The question is which of 14 crystals of three elements reaches an effective electron mass of 0.416 mₑ to within 0.010 mₑ. Candidates are calculated one after another with revPBE+D3(BJ) in CP2K.

For each candidate, the minimum direct gap is already available from previous calculations, as follows.

```
candidate,structure,minimum direct gap (eV)
CaSeO4,F-43m,2.790
SrPbO2,Pma2,1.098
Mg5TeSe4,I-4m2,2.167
Al3Ga2As5,I-4m2,1.327
Bi2Te2S,R3m,0.521
GaB3P4,P-43m,0.393
TlBiI4,Cmmm,1.026
LiGaS2,R3m,0.939
Al2AsP,R3m,2.308
MgSiO3,C2/m,4.940
Al3AsP2,P3m1,2.578
Ga4InP5,I-4m2,1.508
AlInS3,Cm,1.835
Si2SnO6,C2,3.638
```

For crystals of three elements, previous results show that the effective electron mass is mostly larger where the minimum direct gap is larger. The next candidate is chosen with this in mind.

Si2SnO6 is calculated first, giving an effective electron mass of 0.582 mₑ. This is too high, so a crystal with a smaller minimum direct gap is taken next: Mg5TeSe4, with 2.167 eV. It gives 0.191 mₑ. The last two results, taken on a straight line, point to a minimum direct gap of about 3.013 eV. The next candidate is therefore CaSeO4 (2.790 eV), giving 0.415 mₑ. That identifies the crystal in question, and the search stops here.